Among 9 crystals of three elements, the task is to find one with a maximum zone-centre phonon frequency without LO shift of 205.5 cm⁻¹, within 10.0 cm⁻¹. Candidates were run with PBE in Quantum ESPRESSO, one by one.

Below, each candidate is listed with its volume per atom as found in earlier calculations.

```
candidate                   volume per atom (Å³)
CdHgS2 (P3m1)                             26.573
K8Te3Se (Pm-3m)                           43.953
ScPdSb (half-Heusler)                     21.599
KMgAs (P4/nmm)                            27.423
CsPbCl3 (cubic perovskite)                37.537
TaHgO3 (cubic perovskite)                 13.182
Li8ZrO6 (R-3)                              9.084
HfNiGe (half-Heusler)                     16.852
CsTlI2 (P4/mmm)                           44.666
```

For crystals of three elements, previous calculations suggest a simple rule: where the volume per atom is larger, the maximum zone-centre phonon frequency without LO shift is mostly lower. The next candidate is picked accordingly.

The search begins with HfNiGe, which gives 236.6 cm⁻¹. Above the target, so the search turns to a larger volume per atom. For ScPdSb, with a volume per atom of 21.599 Å³, the result is 206.0 cm⁻¹. That settles it. This crystal is the one looked for, after two runs in total.